Selecting among crystals of space group Cm that contain bromine by electronic permittivity

This section follows a search through 8 crystals of space group Cm that contain bromine for an electronic permittivity of 3.747, with a tolerance of 0.030, where each candidate was calculated in turn with PBE+D3(BJ) in VASP.

The table below lists the band gap of each candidate, as known from earlier calculations.

| candidate | band gap (eV) |
|---|---|
| Be2IBr3 | 4.9 |
| Be2Br3Cl | 5.5 |
| Mg4I3Br5 | 3.7 |
| Be2BrCl3 | 6.1 |
| Mg4I5Br3 | 3.6 |
| Mg2Br3Cl | 4.6 |
| Mg2BrCl3 | 4.9 |
| Be2I3Br | 4.1 |

Earlier results for crystals of space group Cm that contain bromine show that those with a larger band gap mostly have a lower electronic permittivity, and this guided the choice of candidates. Be2BrCl3 is taken first, and its electronic permittivity comes to 2.752. To raise the value, the search moves to a smaller band gap and takes Be2I3Br (4.1 eV), which gives 3.694. A linear estimate based on the last two results suggests a band gap of about 4.0 eV. The nearest remaining candidate is Mg4I3Br5, at 3.7 eV, with a result of 3.748. This is the crystal the search was looking for, so no further candidates were examined.